At what thickness of a film with (0001) faces does the minimum direct gap of Ga2Se3 (P6_122) equal 1.834 eV to within 0.050 eV? This is determined by PBEsol calculations in CP2K 2026.2. The set of permitted settings is restricted to 6.4, 9.6, 12.8 and 16 Å.

Run 1: at 9.6 Å, result 1.129 eV. This is too low. A single run does not show the direction of change, so a second run is made at 16 Å, giving 0.898 eV. Wrong direction. Next run at 6.4 Å, on the opposite side: 1.808 eV. The result, 1.808 eV at 6.4 Å, lies within the tolerance. The search ends after three runs.